Here we search among crystals. There are 9 crystals of four elements to choose from. We want a Debye temperature of 390.57 K (within 10.00 K). Each calculation uses the unnamed code with PBEsol and covers one candidate. From earlier calculations, we have the following values of mean nearest-neighbour distance.

\begin{tabular}{lrr}
\hline
candidate & structure & mean nearest-neighbour distance (Å) \\
\hline
AlWCN & P3m1 & 1.955 \\
Sr2LaRuO6 & R-3 & 2.104 \\
CaCoNiGe2 & I-4m2 & 2.478 \\
Ca3Ag3As2P & P-6 & 2.752 \\
Cs2InCuO2 & C2/m & 2.273 \\
Ta2MoCN2 & Amm2 & 2.052 \\
MgCr4CdSe8 & F-43m & 2.523 \\
ZrNbMoC2 & R3m & 2.179 \\
Mg2Zn3CdO6 & P31m & 1.980 \\
\hline
\end{tabular}

We can use a trend seen in crystals of four elements. Those with a larger mean nearest-neighbour distance mostly have a lower Debye temperature. First up: CaCoNiGe2. We get a Debye temperature of 380.31 K. With the result below the target, the search moved to Cs2InCuO2, whose mean nearest-neighbour distance is smaller at 2.273 Å, and obtained 115.52 K. The result for Cs2InCuO2 moved away from the target. This goes against the rule of thumb. So the mean nearest-neighbour distance is not all that counts. We carry on. Since the value is too low, a crystal with a smaller mean nearest-neighbour distance is chosen next. This is AlWCN, with 1.955 Å, and it gives 420.10 K. Fit a straight line to the last two points. The target falls at a mean nearest-neighbour distance of roughly 1.986 Å. We pick Mg2Zn3CdO6 (1.980 Å), the nearest one left. We get 393.98 K. So this is the crystal that matches the target of 390.57 K. The search ends.